# FeCoNiPt (Pmmm): finding the biaxial strain in the (010) plane that gives the wanted strain normal to the plane

For FeCoNiPt (Pmmm), which biaxial strain in the (010) plane gives a strain normal to the plane of −1.39 %? A result within 0.30 % counts. We find out with PBEsol in VASP 6.6.1. The calculations can be done at -2.4, -1.2, +1.2 and +2.4 %. No other settings are available.

At +2.4 %, the first run gives −2.91 %. With the value too low, we look to what we know: a crystal that is stretched in a plane usually gets thinner across it. This points to −1.2 %, which gives 1.42 %. A straight line through the last two runs reaches the target at about +1.1 %. The nearest available setting is +1.2 %. It gives −1.44 %. This is close enough to the target of −1.39 %, and we stop after three runs.